# Share of P replaced by Te and the distance to the site's neighbours of Al2GaAs2P (Cm)

The share of P replaced by Te is sought at which the distance to the site's neighbours of Al2GaAs2P (Cm) comes to 2.6825 Å, within 0.0100 Å. The distance to the site's neighbours is calculated with r2SCAN+D3(BJ)-ATM in the unnamed plane-wave code. The admissible settings are 0, 11.11, 16.67 and 25 %, and no others.

At 11.11 %, the first run gives 2.6548 Å.
The result falls short of the target. To find the direction, a second run is made at 25 %, giving 2.6892 Å.
This is close enough to the target, and the search ends here after two runs.
Interpolating between the runs gives about 22.29 % for exactly 2.6825 Å.